### MoP (WC type): pressure needed for a given basal-plane Drude plasma energy

Target: a basal-plane Drude plasma energy of 5.32 eV (within 0.01 eV) for MoP (WC type). The pressure is varied and each setting is calculated with PBEsol in GPAW. Calculations are available only at 0, 1.5, 3 and 4.5 GPa.

Starting at 0 GPa, the run gives 5.22 eV. A value below the target at the end of the range leaves only one direction open. The run with 3 GPa comes next and gives 5.30 eV.

Since the last step fell short in the right direction, the search moves on to 4.5 GPa. The result is 5.32 eV. The result lies within the tolerance, and the search stops here.